Here the aim is to find, among 9 crystals that contain sulfur, one with a minimum direct gap of 1.22 eV, within 0.08 eV. The calculations use r2SCAN+rVV10 in the unnamed plane-wave code and cover one candidate at a time.

Earlier calculations give the mean nearest-neighbour distance for every candidate. They are listed below.

```
candidate   structure  mean nearest-neighbour distance (Å)
Ga2SeS          P-3m1                               2.3936
Be4CdSe2S3        R3m                               2.1588
Bi4Te4SeS        P2/m                               3.0329
PdSeS          P2_1/c                               2.2780
SiS2           P2_1/c                               2.1309
Ga2GeSb2S7       P3m1                               2.5539
Zn2HgS3            P1                               2.3546
Hf3SnS8         P-3m1                               2.5490
SnPb4S5        I4/mmm                               2.9239
```

Earlier results for crystals that contain sulfur show that those with a larger mean nearest-neighbour distance mostly have a smaller minimum direct gap. This guides the choice.

First, Hf3SnS8 is calculated. The result is 2.06 eV. The result is too high. The next candidate is SnPb4S5, with a larger mean nearest-neighbour distance of 2.9239 Å. It gives 0.17 eV. Since this is too low, Ga2GeSb2S7 is chosen next. Its mean nearest-neighbour distance, 2.5539 Å, is smaller. It gives 0.87 eV. The search ended without a match. From the results so far and the search rule, the wanted crystal should have a mean nearest-neighbour distance between 2.5490 Å and 2.5539 Å. None of the untried candidates lies in that range. The closest result was that of Ga2GeSb2S7, with 0.87 eV.